This section follows a search for the pressure that gives SN (P2_1/c) a volume per atom of 13.9 Å³, within 0.2 Å³, the volume per atom being calculated with HSE06+D3 in VASP. The search is confined to the settings 0, 1.5, 3 and 6 GPa, since these are the only ones at which a run can be made.

At 0 GPa, the starting point, the result is 18.2 Å³. It is known that pressure lowers the volume per atom. With the current value too high, this fixes the side on which the search must continue, and the run with 1.5 GPa returned 16.2 Å³. Drawing a straight line through the last two points, one expects the target near 3.2 GPa. The run at 3 GPa, the nearest setting to this, yields 15.1 Å³. On a linear estimate based on the last two runs the target lies at roughly 4.6 GPa. Of the settings available, 6 GPa comes closest, and there the result is 13.8 Å³. That meets the target. The setting sought is 6 GPa, with a result of 13.8 Å³, found in four runs.